Which of 15 crystals that contain carbon has an effective hole mass of 2.804 mₑ within 0.100 mₑ? Candidates calculated in turn with HSE06+D3 using VASP.

Known values of band gap from previous calculations, per candidate:

```
candidate,structure,band gap (eV)
CO2,Pbcn,8.348
H3C5,P2_1/c,3.292
H4SeCN2,P-42_1m,4.503
CSO,R3m,6.185
CO2,Cmce,8.332
PTeH2C8F3,P-1,1.712
H2C4NO,P2_1/c,4.162
H4CSN2,P2_1/c,5.562
H2SeC4N,P2_1/c,3.722
H4SeC7,Pbca,3.433
PH2C8SF3,P-1,2.258
H6C8O,P2_1,3.668
CS2,Pbcn,4.075
CS14,R-3m,3.632
H15C14SO,P-1,1.585
```

For crystals that contain carbon, earlier results give a trend: where the band gap is larger, the effective hole mass is mostly larger. The choice of candidates follows this.

Began with PH2C8SF3, which gives 2.624 mₑ. Below target, so larger band gap next: H4SeC7, band gap 3.433 eV, gives 1.731 mₑ. Away from the target with H4SeC7, contrary to what band gap suggested. Continuing the search. To bring the result up, H4CSN2 is calculated next, with a larger band gap of 5.562 eV. It gives 2.867 mₑ. This is the crystal sought. Search closed.